This search aims to find the share of Co replaced by Pt at which FeCo2Ni (R3m) attains a density of 10.0 g/cm³, to within 0.4 g/cm³, using PET-OMat-S calculations in UPET 0.3.1. Only the settings 0, 25, 50, 75 and 100 % were available for the calculations, and any answer must be drawn from them.

The first run, at 25 %, gives 10.7 g/cm³. This is too high, and a single run does not show which way to go, so a second run is made at 50 %. It gives 12.1 g/cm³. The previous step moved away from the target, so we turn to 0 %, on the opposite side, which yields 8.7 g/cm³. The target of 10.0 g/cm³ falls between the results for 0 % and 25 %, and since no setting lies between these two, the search stops here without success. Of the pair, 25 % comes closest, at 10.7 g/cm³. A linear estimate between the two gives about 16 %.